Finding the biaxial strain in the (0001) plane that gives Ta2CN (P3m1) the wanted Fermi velocity

I looked for the biaxial strain in the (0001) plane at which Ta2CN (P3m1) has a Fermi velocity of 3.61 ×10⁵ m/s, within 0.02 ×10⁵ m/s. The runs used PBE in the unnamed plane-wave code. Keep in mind that the settings are limited to -3, -2, -1 and 0 %.

At 0 %, the result was 3.40 ×10⁵ m/s.

My first run was at an end of the range. The value came out too low. That leaves settings on one side only, so I moved to −2 %. It gives 3.60 ×10⁵ m/s.

This lies within the tolerance of the target. The search took two runs.